This section searches for the pressure that gives ZnPt (P4/mmm) a lattice parameter c of 3.5208 Å, within 0.0040 Å, using PBE in SIESTA 5.4.2. The workflow can run calculations only at 0, 3, 6, 9 and 12 GPa.

At 0 GPa, the first calculation gives 3.5296 Å.

The next run uses 3 GPa. It was chosen because the value so far is too high and because pressure usually shortens the lattice parameters. The result is 3.5207 Å.

The result is within the tolerance, which ends the search.

An interpolation between the runs puts the exact value of 3.5208 Å at about 2.97 GPa.